Tuning the strain normal to the plane of SiO2 (P6_322) by biaxial strain in the (11-20) plane

For SiO2 (P6_322), which biaxial strain in the (11-20) plane gives a strain normal to the plane of −2.361 %, within 0.200 %? Each run is a Tersoff calculation in LAMMPS. Only the following settings are available: -1.5, -0.75, +0.75 and +1.5 %.

A first calculation at +0.75 % yields −1.759 %. Because a crystal that is stretched in a plane usually gets thinner across it and the current value is too high, the next setting to try is +1.5 %. This yields −2.269 %. That meets the tolerance, and the search stops after two runs.